The search varies the share of P replaced by N until the heat capacity at 300 K of GaP (zinc blende) matches 18.1 J/(K·mol of atoms) within 0.2 J/(K·mol of atoms), using PET-OMAD-S in UPET 0.3.1. Only the settings 0, 25, 50, 75 and 100 % are available for this search.

A first run at 50 % returns 20.5 J/(K·mol of atoms). That exceeds the target. To learn which way to go, a second run at 75 % follows and returns 19.6 J/(K·mol of atoms). The step went the right way and stopped short, so the run at 100 %, further along, follows and gives 18.0 J/(K·mol of atoms). This lies within the tolerance, so the search stops here.